Calculations with LDA in SIESTA are used to find the biaxial strain in the (100) plane at which Ti3NbSi4 (Pmmm) has a volume per atom of 14.458 Å³, within 0.020 Å³. Calculations can be carried out at -1.5, -0.75, 0, +0.75 and +1.5 % and at no other settings.

The search is started at +0.75 %, where 14.339 Å³ is obtained. The value obtained so far is too low. Since stretching a crystal usually gives it more volume, +1.5 % was run next, and 14.454 Å³ was obtained. This is within the tolerance, and the search ends after two runs.